This experiment searches 11 crystals of space group P6_3/m for a transverse speed of sound of 3.9 km/s, allowing 0.1 km/s either way. Each candidate is calculated separately with PET-MAD-S 1.6, using UPET. The table below summarises the mean nearest-neighbour distance for each candidate, taken from earlier calculations.

| candidate | mean nearest-neighbour distance (Å) |
|---|---|
| BaMo3Te3 | 2.87 |
| Ge3Sb4 | 2.70 |
| Nb3S4 | 2.49 |
| Sc3Ru2 | 2.65 |
| Nb3Se4 | 2.61 |
| Ti4Al3 | 2.72 |
| Sn3N4 | 2.03 |
| Si3As3N | 2.01 |
| Ge3N4 | 1.83 |
| Hf3Ru2 | 2.62 |
| Nb3Te4 | 2.80 |

A guide for the search comes from earlier results for crystals of space group P6_3/m. Within this group, a larger mean nearest-neighbour distance mostly goes with a lower transverse speed of sound.

Candidate 1 is Sc3Ru2, giving 2.3 km/s. The result lies below the target, which points to a smaller mean nearest-neighbour distance. The next candidate is Si3As3N, with 2.01 Å, and it gives 3.2 km/s. Since the value is too low, the next crystal should have a smaller mean nearest-neighbour distance. The choice is Ge3N4, at 1.83 Å, and it yields 3.9 km/s. That is within the tolerance, so this is the crystal the search was meant to find.